# Finding the pressure that gives MgZnO2 (P3m1) a set lattice parameter c

The pressure is sought at which the lattice parameter c of MgZnO2 (P3m1) comes to 4.132 Å (tolerance 0.050 Å). Method: r2SCAN in VASP. Only the settings 0, 4, 8 and 16 GPa are available for runs.

First, at 0 GPa, the result is 5.132 Å. Pressure usually shortens the lattice parameters. With the value too high, the search moves to 8 GPa, which gives 4.999 Å.

Not far enough yet. Further on, at 16 GPa, the result is 4.145 Å. The result is close enough to 4.132 Å, so the search is complete after three runs.